Among 9 crystals of space group I4/mmm, one is sought whose density equals 4.61 g/cm³, to within 0.20 g/cm³. Candidates are calculated one after another with PW91, using SIESTA 5.4.2.

For all candidates, the mean atomic mass is available beforehand and appears in the table that follows.

| candidate | mean atomic mass (u) |
|---|---|
| MgHf4ZnI2N6 | 81.53 |
| YNi2Si2 | 52.49 |
| V2O5 | 25.98 |
| BaZn2P2 | 66.01 |
| CoSi2 | 38.37 |
| BaCu2S2 | 65.71 |
| NbAl3 | 43.46 |
| TiTaMo10 | 99.03 |
| BaGe2P2 | 68.91 |

Prior results for crystals of space group I4/mmm suggest that the density is mostly higher where the mean atomic mass is higher, and the search makes use of this relation.

1. The first calculation concerns V2O5 and yields a density of 2.76 g/cm³.
2. Since the value falls short of the target, the search turns to a crystal with a higher mean atomic mass, namely NbAl3 (43.46 u). The result is 4.49 g/cm³.

This crystal thus satisfies the condition of the search, which ends here.